Question: which strain along [001] under uniaxial stress gives Pb11Bi (Pmm2) a uniaxial stress of -0.29 GPa, to within 0.05 GPa? Runs with UPET 0.3.1 at the PET-MAD-S 1.6 level settle it. The possible settings are -1.6, -0.8, +0.8 and +1.6 %, and no others.

The first run, at +0.8 %, gives 0.23 GPa.
With the value too high and given that more stretching needs more tensile stress, the search continues at -0.8 %: -0.26 GPa.
That is within tolerance, so no further run is needed. The search took two runs.